Among 13 films with (10-10) faces, we look for one with a surface energy of 2.48 J/m², to within 0.10 J/m². Candidates are calculated one after another with PBE in Quantum ESPRESSO 7.5.

Table: mean nearest-neighbour distance for each candidate, taken from earlier calculations.

| candidate | crystal structure | film | mean nearest-neighbour distance (Å) |
|---|---|---|---|
| Pb4SeS3(10-10) | R-3m | 6.2 Å | 2.7354 |
| Ti2CN(10-10) | R-3m | 5.2 Å | 1.9535 |
| YAuSn(10-10) | P6_3mc | 12.2 Å | 2.8784 |
| TiSiC2(10-10) | P6_3mc | 14.0 Å | 1.9100 |
| Cd6Te5Se(10-10) | P31m | 20.8 Å | 2.7816 |
| NaHg2(10-10) | P6/mmm | 9.0 Å | 3.1710 |
| ZrTi2N3(10-10) | P-3m1 | 10.7 Å | 2.0579 |
| PtPb(10-10) | NiAs type | 11.4 Å | 2.8020 |
| NiRu(10-10) | R-3m | 3.8 Å | 2.4736 |
| CuCl(10-10) | wurtzite | 10.0 Å | 2.2778 |
| HfN(10-10) | NiAs type | 8.2 Å | 2.2196 |
| ScInN2(10-10) | R-3m | 4.7 Å | 2.0873 |
| Ca2PbF6(10-10) | P-3m1 | 13.9 Å | 2.3266 |

Among films with (10-10) faces, a larger mean nearest-neighbour distance mostly goes with a lower surface energy, as earlier results show. The search uses this to pick candidates.

1. We start with PtPb(10-10) and obtain 0.56 J/m².
2. The result is too low. With a smaller mean nearest-neighbour distance of 2.0579 Å, ZrTi2N3(10-10) is next and gives 2.48 J/m².

The match is within the tolerance, so the search over crystals is complete.